The biaxial strain in the (0001) plane at which the mean nearest-neighbour distance of Ga2In2Se3S (P3m1) equals 2.534 Å within 0.001 Å is sought. Calculations are carried out with PBE+D3(BJ) in Quantum ESPRESSO. Runs are restricted to the settings -1.5, -1, -0.5 and 0 %.

The first run is made at 0 % and gives 2.540 Å. Because stretching a crystal usually moves its atoms apart and the current value is too high, −0.5 % is chosen for the next run. It yields 2.534 Å. This is within the tolerance around the target of 2.534 Å, and the search is ended after two runs.